Sought: the pressure that gives Li2TiPbO4 (I-4m2) a lattice parameter c of 11.692 Å ± 0.030 Å. Method: PBEsol. Program: VASP. Calculations are available only at 0, 2, 4 and 6 GPa.

At 0 GPa, the calculation yields 11.765 Å.

It is known that pressure usually shortens the lattice parameters. As the value so far is too high, the search continued with 4 GPa. The result was 11.500 Å.

A straight line through the last two runs reaches the target at about 1.1 GPa. The nearest available setting is 2 GPa, which gives 11.633 Å.

Between the adjacent settings 0 GPa and 2 GPa the result passes the target 11.692 Å, but neither value is within the tolerance. The nearest result belongs to 2 GPa and is 11.633 Å. Interpolating linearly, the target would be reached at about 1.1 GPa.